Finding a crystal with a target band gap among crystals of four elements

Suppose we need a crystal with a band gap of 2.004 eV, within 0.100 eV, and we have 12 crystals of four elements to choose from. The band gap is calculated with r2SCANh in VASP, one candidate at a time. The structures used here were not relaxed with the same method but had been relaxed beforehand with r2SCAN. The table below gives the mean atomic mass of each candidate, a value we already know before the search begins.

```
candidate    structure  mean atomic mass (u)
CaSiAsP     I2_12_12_1                    44
KHf2BiO6         I-42m                    70
Hf2NiPtGe2       P-4m2                   126
AlGa4InSb6        P3m1                    96
Ga2CuPS2         I-4m2                    50
Be2GeSnSb4         I-4                    87
Y2Al3B3N8           Pm                    25
LaYSi2O7            C2                    36
Mg2HfTiO6        Fm-3m                    37
MgCdHg2Te4        Pmm2                   131
Zn2Cd2SeS3         R3m                    66
Ga3BP2N2         P-4m2                    39
```

To choose among the candidates, we rely on earlier results for crystals of four elements. In those, a higher mean atomic mass has mostly been accompanied by a smaller band gap.

For AlGa4InSb6, the first candidate, the result is 0.599 eV. The result is too low. Following our rule, we turn to Zn2Cd2SeS3, which has a lower mean atomic mass of 66 u, and obtain 1.524 eV. From a linear estimate based on the last two results, the target lies at a mean atomic mass of about 50 u. Among those left, Ga2CuPS2 is nearest (50 u) and gives 1.467 eV. For Ga2CuPS2 the rule of thumb fails, since the value moved away from the target. We keep in mind that the mean atomic mass is not all that counts and continue. To bring the value up toward the target, we pick a crystal with a lower mean atomic mass, namely Mg2HfTiO6 with 37 u. It yields 2.659 eV. Estimate by straight line: mean atomic mass ≈ 44 u. Next CaSiAsP (44 u): 1.938 eV. Since this result falls within the tolerance, we have found the crystal that matches 2.004 eV, after five runs.